Which share of Pb replaced by In gives NaPb3 (Cu3Au type) a lattice parameter a of 4.8401 Å, within 0.0020 Å? To find out, we ran PBEsol calculations in VASP at several settings. We were able to run the calculations at 0, 4.17, 8.33 and 16.67 %, and at no other settings.

The first run, at 8.33 %, gives 4.8364 Å. The first value is too low. A run at 0 % is needed to establish the direction, and it gives 4.8501 Å. Based on a linear estimate through the last two runs, the target should lie at about 6.1 %. At 4.17 %, the nearest available setting, the result is 4.8413 Å. This is within the tolerance of the target, so the search ends here.

For reference, every run from the preceding steps is collected here in chronological order.

| share replaced (%) | a (Å) |
|---|---|
| 8.33 | 4.8364 |
| 0 | 4.8501 |
| 4.17 | 4.8413 |